This section follows a search for the strain along [100] under uniaxial stress that brings the transverse strain of Nb2O5 (P2_1/m) to 0.671 %, with a tolerance of 0.070 %, based on PBE+D3(BJ) runs in VASP. Runs are available at -2.4, -1.2, +1.2 and +2.4 % and at no other settings, which means the setting in question can only be one of these.

A first calculation at +2.4 % yields −0.797 %. It is known that a crystal that is stretched in one direction usually shrinks across it. With the current value too low, this pointed the search toward +1.2 %, and the run there gave −0.376 %.

The result moved toward the target without reaching it, so the search goes on to −2.4 %, where the value is 0.681 %. The result is within the tolerance of the target, which concludes the search.

Each run mentioned above appears in the table that follows, listed in the sequence in which it was made.

| strain (%) | transverse strain (%) |
|---|---|
| 2.4 | −0.797 |
| 1.2 | −0.376 |
| −2.4 | 0.681 |